# Picking one of the crystals of space group P-3m1 by its maximum zone-centre phonon frequency without LO shift

In this exercise we look among 8 crystals of space group P-3m1 for one with a maximum zone-centre phonon frequency without LO shift of 200.49 cm⁻¹, within 20.00 cm⁻¹. The maximum zone-centre phonon frequency without LO shift is calculated for one candidate at a time with PET-OMAD-S+D3(BJ) in UPET. For every candidate the mean nearest-neighbour distance is known from earlier calculations, and the table below summarises these values.

| candidate | mean nearest-neighbour distance (Å) |
|---|---|
| AlInCu2O4 | 1.882 |
| YSc2N3 | 2.266 |
| BaNa2S2 | 2.833 |
| Hf2SN2 | 2.221 |
| Al2SeS | 2.367 |
| Sc2Al3InN6 | 2.101 |
| K2BaS2 | 3.036 |
| NiO2 | 1.856 |

The choice of candidates is guided by earlier results for crystals of space group P-3m1, in which a larger mean nearest-neighbour distance mostly comes with a lower maximum zone-centre phonon frequency without LO shift. We start with Sc2Al3InN6, whose maximum zone-centre phonon frequency without LO shift comes out as 744.48 cm⁻¹. The result lies above the target. Following the rule of thumb, we pick a crystal whose mean nearest-neighbour distance is larger, namely K2BaS2 (3.036 Å), and obtain 207.05 cm⁻¹. The search among the crystals is complete, since this one meets the target of 200.49 cm⁻¹.